The question is which of 11 crystals that contain titanium has a density of 8.069 g/cm³, within 0.100 g/cm³. The density is calculated one candidate at a time with r2SCAN in VASP. The known mean atomic mass of each candidate is given in the following table.

| candidate | structure | mean atomic mass (u) |
|---|---|---|
| Ti6FeTeS | P-6 | 55.86 |
| CaTi2PbO6 | P4/mmm | 43.90 |
| TiNbSiGeO8 | I-4m2 | 30.79 |
| Zr4TiN5 | R-3m | 48.28 |
| Ti2SiGe | P2_1/c | 49.11 |
| ZrHfTi2O8 | Cmmm | 41.12 |
| Ti2NiIrSi2 | Pmn2_1 | 67.14 |
| TiMoCN | R3m | 42.46 |
| Ti2AlRu3 | P4/mmm | 70.99 |
| TiMo2 | CdI2 type | 79.92 |
| TiNiSi | half-Heusler | 44.88 |

Within crystals that contain titanium, the mean atomic masses and densities from earlier results mostly rise together. A higher mean atomic mass thus points to a higher density. This guides which candidate is tried next.

The first candidate is CaTi2PbO6. Its density comes out as 6.149 g/cm³. The target is higher than this result. A candidate with a higher mean atomic mass is therefore chosen. Ti2NiIrSi2, at 67.14 u, gives 8.078 g/cm³. This matches the target of 8.069 g/cm³ within the tolerance. It is the crystal that was sought.